This search concerns Zn2TeSe (P3m1) and its mean nearest-neighbour distance. The target is 2.453 Å, with a tolerance of 0.001 Å. The setting to vary is the biaxial strain in the (11-20) plane, and the runs use PBEsol+U in VASP. Runs can be carried out at -1.5, -1, -0.5 and 0 % and at no other settings.

The first setting tried is 0 %. The calculation gives 2.465 Å. At this point the value is too high. The relevant fact is that stretching a crystal usually moves its atoms apart. This points to -1 % as the next setting. The run gives 2.451 Å. The target falls between the runs at -1 % and 0 %. A run at -0.5 %, which lies in between, gives 2.458 Å. The settings -1 % and -0.5 % are neighbours. The target of 2.453 Å lies between their results. Neither result is within the tolerance. The closer one comes from -1 %, with 2.451 Å. A straight line between the two results reaches the target at about -0.86 %.